Dependence of the density of SiSn (P3m1) on the biaxial strain in the (11-20) plane

At what biaxial strain in the (11-20) plane does the density of SiSn (P3m1) come to 4.66 g/cm³, within 0.01 g/cm³? To find out, calculations were run with PBEsol in VASP. Calculations are available only at the settings -2, -1, 0, +1 and +2 %.

At 0 %, the first calculation yields 4.55 g/cm³. It is established that stretching a crystal usually lowers its density. Since the value so far is too low, the search moved to −2 %, where the calculation gave 4.66 g/cm³. This meets the target of 4.66 g/cm³ within the tolerance, and the search concludes after two runs.